## The volume per atom of SiO2 (rutile) as a function of biaxial strain in the (001) plane: locating the target

This part of the work searches over biaxial strain in the (001) plane for SiO2 (rutile) until its volume per atom matches 7.88 Å³ to within 0.01 Å³, using LDA calculations in SIESTA. Only 0, +0.8, +1.6 and +2.4 % are open to us as settings for the runs.

Starting from 0 %, we get 7.69 Å³. So far the result is too low. Since stretching a crystal usually gives it more volume, we moved to +0.8 % next, and that gave 7.78 Å³. From the last two points, a straight line hits the target at roughly +1.69 %. The closest setting on offer is +1.6 %, with a result of 7.88 Å³. We are now within the tolerance of the target, so no further runs are needed. In total the search took three runs.

Below is the complete list of runs, kept in the order they were made.

```
strain (%)  volume per atom (Å³)
0                           7.69
0.8                         7.78
1.6                         7.88
```